Calculations with r2SCAN, performed in VASP, are used to determine the strain along [111] under uniaxial stress at which SiO2 (Fd-3m) attains a minimum direct gap of 5.97 eV, within 0.02 eV. The admissible settings for a run are limited to 0, +1.5, +3 and +4.5 %.

At 0 %, the first run yields 6.05 eV. At the limit of the range the value obtained was higher than required. The search therefore moves inward to +1.5 %, for which the calculation gives 5.96 eV. This result lies within the tolerance, and the search ended. Interpolation between the runs places exactly 5.97 eV at about +1.33 %.